Using VASP 6.6.1 with PBE+U, we calculate the volume per atom of one candidate at a time until one of the 17 crystals of space group P-42_1m comes within 0.2 Å³ of 42.4 Å³. For every candidate we already know the mean atomic mass, as the following table shows.

| candidate | mean atomic mass (u) |
|---|---|
| Sr2CoGe2O7 | 41.0 |
| Ca2Cr2SiO7 | 27.0 |
| Ba2FeGe2O7 | 49.0 |
| Eu2MnSi2O7 | 43.9 |
| V2Ag2HgO7 | 52.5 |
| Ca2FeSi2O7 | 25.3 |
| GdSn3Pb2 | 154.6 |
| Sr2FeSi2O7 | 33.3 |
| Sr2MnPt2O7 | 61.0 |
| Mg2CoSi2O7 | 23.0 |
| Eu2CoSi2O7 | 44.3 |
| Na2FeP2O7 | 23.0 |
| Y2MnBe2O7 | 30.2 |
| Na2MnCr2O7 | 26.4 |
| Ca2NiSi2O7 | 25.6 |
| Ca2FeGe2O7 | 32.8 |
| Gd2Si3N4O3 | 41.9 |

Earlier results for crystals of space group P-42_1m show that those with a higher mean atomic mass mostly have a larger volume per atom. We use this to guide the choice. The first candidate is Eu2MnSi2O7, and its volume per atom comes out as 14.8 Å³. We fell short, so next comes GdSn3Pb2, whose mean atomic mass of 154.6 u is higher. Its result is 42.3 Å³. That is within the tolerance, so this crystal is the one we wanted.